### Adjusting biaxial strain in the (001) plane to reach a set mean nearest-neighbour distance for AlGaO3 (Cm)

Runs with PBE in VASP are used to locate the biaxial strain in the (001) plane at which the mean nearest-neighbour distance of AlGaO3 (Cm) equals 1.8486 Å, within 0.0009 Å. Only the following settings are open for runs: -1.6, -0.8, 0, +0.8 and +1.6 %.

Initial setting 0 %. Result: 1.8428 Å. Value too low at this point. Because stretching a crystal usually moves its atoms apart, the correction points toward +0.8 %. Run at +0.8 %: 1.8469 Å. Still short of the target. Next run further on, at +1.6 %: 1.8513 Å. Search ended without a match. The results for +0.8 % and +1.6 %, which are neighbouring settings, lie on either side of 1.8486 Å, both outside tolerance. +0.8 % is closest at 1.8469 Å. Interpolated setting for the target: about +1.11 %.